Task: find the pressure at which the band gap of Al3InN4 (P3m1) reaches 3.334 eV, within 0.010 eV. Calculations with PBE0@PBE in GPAW answer this. These calculations used structures already relaxed with PBEsol. Runs are possible only at 0, 5, 10 and 15 GPa.

The first run, at 10 GPa, gives 3.409 eV. Above target. A second run at 0 GPa is needed to see the direction, and it gives 3.261 eV. A straight line through the last two runs reaches the target near 4.9 GPa. The nearest available setting is 5 GPa, which gives 3.340 eV. This lies within the tolerance. Done in three runs.